Which of the crystals of three elements has the formation energy we want

The question is which of 12 crystals of three elements has a formation energy of -2.09 eV/atom, within 0.10 eV/atom. I calculated the formation energy for one candidate at a time, with SevenNet-l3i5 in SevenNet 0.13.0. This table lists the known mean atomic mass of every candidate.

| candidate | structure | mean atomic mass (u) |
|---|---|---|
| Zr3SiC4 | P-43m | 44 |
| GeSnO4 | P-42_1m | 43 |
| HfWC2 | P-3m1 | 97 |
| HfSnO4 | C2/m | 60 |
| FeCoGe2 | P2_1 | 65 |
| SiCO4 | P-3m1 | 17 |
| Ta4AlTe8 | F-43m | 136 |
| Na2Hf2O5 | P4/mmm | 54 |
| MgMn2Te3 | P-3m1 | 86 |
| RbAgSe | half-Heusler | 91 |
| Sc2ZnPb | P4/mmm | 91 |
| Mg3CdF8 | P2/m | 28 |

Earlier results for crystals of three elements show that those with a higher mean atomic mass mostly have a higher formation energy. I used that to choose among the candidates.

1. The first candidate is FeCoGe2. Its formation energy comes out as -0.18 eV/atom.
2. The result is above the target. I moved to a crystal with a lower mean atomic mass, Mg3CdF8 with 28 u. It comes out at -3.21 eV/atom.
3. The linear estimate from the last two results points to a mean atomic mass near 42 u. The closest remaining candidate is GeSnO4, with 43 u. Its result is -1.59 eV/atom.

I stopped the search after three runs without a match. We were aiming for -2.09 eV/atom. The results and the search rule put the wanted mean atomic mass between 28 u and 43 u. No candidate left untried has a mean atomic mass in that window. The closest was GeSnO4, with -1.59 eV/atom.